### Searching crystals that contain tin for a chosen shear modulus

The task is to find, among 13 crystals that contain tin, one with a shear modulus of 101.2 GPa, give or take 3.0 GPa. Each candidate is calculated in turn with PBE in VASP 6.6.1.

The following table shows the volume per atom of each candidate. These values come from earlier calculations.

| candidate | volume per atom (Å³) |
|---|---|
| ZrAl2Sn (Pmm2) | 20.222 |
| CaCdSn2O6 (R3) | 13.762 |
| Si3SnO8 (C2) | 16.381 |
| Mg4SnPbO8 (F-43m) | 11.976 |
| TiSiSn2O8 (Immm) | 10.939 |
| K2SnF6 (P-3m1) | 16.574 |
| Ba4ZrHf2SnO12 (I4/mmm) | 14.869 |
| SnSe2 (Fd-3m) | 28.178 |
| CoRu2Sn (Heusler) | 14.857 |
| PtSn3S8 (R-3m) | 23.724 |
| Sr3Zr2SnO9 (P4/mmm) | 14.344 |
| Si2GeSnO8 (Pmmm) | 9.658 |
| Ge3Sn5 (P-43m) | 31.662 |

Earlier results for crystals that contain tin show a pattern. Those with a larger volume per atom mostly have a lower shear modulus. That helps steer the search.

First up is Ba4ZrHf2SnO12, with a result of 95.4 GPa. The result falls short. We turn to a crystal with a smaller volume per atom: CaCdSn2O6, at 13.762 Å³. Its result is 49.4 GPa. With CaCdSn2O6, the value went the wrong way. The volume per atom clearly does not tell the whole story. We continue. To raise the value, the next candidate has a smaller volume per atom. This is Si2GeSnO8 at 9.658 Å³, giving 129.4 GPa. The last two results define a straight line. It reaches the target at a volume per atom of roughly 11.105 Å³. TiSiSn2O8, at 10.939 Å³, is the nearest candidate left, and it gives 103.1 GPa. This crystal is the one the search was looking for.